Finding the biaxial strain in the (001) plane at which TiSnPb2O6 (Pmm2) reaches a target mean nearest-neighbour distance

To answer at which biaxial strain in the (001) plane the mean nearest-neighbour distance of TiSnPb2O6 (Pmm2) reaches 2.0508 Å within 0.0007 Å, runs with PBE in VASP are carried out. Within this work, runs are possible at -1.6, -0.8, 0, +0.8 and +1.6 % and at no other settings.

A first run is made at -1.6 % and gives 2.0356 Å. It is known that stretching a crystal usually moves its atoms apart. With the present value too low, the next run therefore uses -0.8 %, which yields 2.0390 Å. Drawing a straight line through the last two results puts the target at about +1.98 %, so the next run is at +1.6 %, the nearest setting available. It gives 2.0504 Å. Since this result is close enough to the target of 2.0508 Å, the search ends.